## Search over pressure for a target elastic constant C12 of ReO3 (ReO3 type)

Runs with PBEsol in VASP were carried out on ReO3 (ReO3 type) to find the pressure that gives an elastic constant C12 of 86.45 GPa, within 1.00 GPa. Calculations can be carried out only at the following settings: 5, 10, 15 and 20 GPa.

A first run was made at 10 GPa, giving 70.96 GPa. This value is too low, and from a single run the direction of the correction cannot be told, so a second run was made at 5 GPa. It gave 62.79 GPa. A linear estimate from the last two runs places the target near 19.5 GPa. The closest available setting is 20 GPa, where 86.99 GPa was obtained. The tolerance is met, so the search is ended here.